Search over biaxial strain in the (0001) plane for a target volume per atom of Na2CO3 (P6_3/mmc)

For Na2CO3 (P6_3/mmc), the question was at which biaxial strain in the (0001) plane its volume per atom would equal 13.020 Å³, within 0.040 Å³. It was answered with PBE calculations run in GPAW. The calculations could be set up only at the following settings: 0, +1.5, +3 and +4.5 %.

A first run was made at 0 %, giving 12.728 Å³. The last value was too low. The next setting, +1.5 %, was taken from the side indicated by the fact that stretching a crystal usually gives it more volume, and the run gave 12.914 Å³. The straight line through the two latest points met the target at about +2.4 %. At +3 %, the nearest available setting, the result was 13.109 Å³. The search closed with no setting inside the tolerance. The results for +1.5 % and +3 %, two neighbouring settings, lay on either side of 13.020 Å³. Of these, +3 % was closer, giving 13.109 Å³. A linear estimate put the target at roughly +2.3 %.